### Screening crystals of two elements by density

Here we search 11 crystals of two elements for a density of 5.42 g/cm³, to within 0.20 g/cm³. Each candidate is calculated in turn with PBEsol, using the unnamed plane-wave code.

For every candidate, the mean atomic mass is known in advance, as the table shows.

| candidate | structure | mean atomic mass (u) |
|---|---|---|
| Y2O3 | Pbcn | 45.16 |
| LaNi2 | cubic Laves | 85.43 |
| Zr3Sn | Fm-3m | 98.10 |
| GaAs | wurtzite | 72.32 |
| Co2Rh | P-3m1 | 73.59 |
| InPd4 | P-6m2 | 108.10 |
| Al5Cu | C2/m | 33.08 |
| MoP | NiAs type | 63.46 |
| MoSn2 | P6_222 | 111.12 |
| Zr3O | R-3c | 72.42 |
| Cu3Au | Fm-3m | 96.90 |

In earlier results for crystals of two elements, a higher density mostly came with a higher mean atomic mass, so the mean atomic mass serves as a guide. The search opens with Cu3Au, and the result is 12.48 g/cm³. The result is above the target. Moving to a lower mean atomic mass, we try Al5Cu (33.08 u), which gives 3.61 g/cm³. A linear estimate from the last two results points to a mean atomic mass of about 46.10 u. The closest remaining candidate is Y2O3 (45.16 u), which gives 5.42 g/cm³. That matches 5.42 g/cm³ closely enough, so this crystal is the one.